### Crystals of space group Cm screened for bulk modulus

The search looks among 10 crystals of space group Cm for one with a bulk modulus of 61.94 GPa ± 10.00 GPa. Candidates are calculated one by one with MACE-MPA-0 in MACE.

Earlier calculations give the formation energy of each candidate, listed below.

```
candidate    formation energy (eV/atom)
Zn4Cd2Te3S3                      -0.560
MgZn2CdS4                        -0.909
AlGa5AsP5                        -0.285
La3AlO6                          -3.408
Hf2Ta3NbC6                       -0.786
Si5Sn2Pb                          0.215
Al2InSb2As                       -0.206
Ta3VN5                           -1.069
Al5Ga3As7P                       -0.449
B6PN5                            -0.722
```

For crystals of space group Cm, earlier results indicate that the bulk modulus is mostly lower where the formation energy is higher. The choice of candidates follows this trend.

For Ta3VN5, the first candidate, the bulk modulus comes out at 230.39 GPa. Too high. Next is Si5Sn2Pb, whose formation energy is higher at 0.215 eV/atom. Result: 55.20 GPa. This is the crystal the search was looking for.